## Screening crystals of space group Cmc2_1 for a target transverse speed of sound

In this section, 10 crystals of space group Cmc2_1 were searched for one with a transverse speed of sound of 4.63 km/s to within 0.09 km/s. The runs were made one after another with PET-OMat-S in UPET. The mean atomic mass of each candidate was already known and is listed in the following table.

| candidate | mean atomic mass (u) |
|---|---|
| TaNbN2 | 75 |
| MoCS | 47 |
| ScZr2HfN | 84 |
| Al3P2N | 26 |
| MgCd2Se2S | 73 |
| Cu2GeSe2S | 65 |
| Zr2TaCo2Si3 | 71 |
| Li2La2Si2Sn | 67 |
| Al2InN3 | 35 |
| CrMo2N3 | 48 |

Earlier results for crystals of space group Cmc2_1 had shown that those with a higher mean atomic mass mostly had a lower transverse speed of sound, and this guided the choice.

Starting with Zr2TaCo2Si3, the calculation gave 3.59 km/s. The value lay below the target. The next candidate therefore had a lower mean atomic mass: CrMo2N3, with 48 u, which gave 4.62 km/s. This crystal was therefore the one sought, and the search ended after two runs.